Using UPET with PET-MAD-S 1.6, we search for the biaxial strain in the (001) plane at which Ti2NbVSi4 (Pmmm) has an in-plane stress of 2.217 GPa, to within 0.500 GPa. Runs can be done at -3, -1.5, +1.5 and +3 %, but not at any setting in between or beyond.

At +3 %, the first result is 4.767 GPa.

The current result is too high. Given that more stretching needs more tensile stress, the setting +1.5 % is the sensible next step, and it yields 2.446 GPa.

That is close enough to the target of 2.217 GPa, so the search ends after two runs.